# Setting the mean nearest-neighbour distance of CoCuSi2 (Pmc2_1) by adjusting the biaxial strain in the (001) plane

This page records a search for the biaxial strain in the (001) plane at which the mean nearest-neighbour distance of CoCuSi2 (Pmc2_1) comes to 2.2898 Å, with a tolerance of 0.0008 Å. All runs use MACE-MPA-0 in MACE. We can run calculations at -1, 0, +1 and +2 % and at no other settings.

The search begins with a run at −1 %, giving 2.2861 Å. As stretching a crystal usually moves its atoms apart, and the result so far is too low, 0 % is tried next. It yields 2.2902 Å. This meets the target of 2.2898 Å within the tolerance, so no further runs are needed.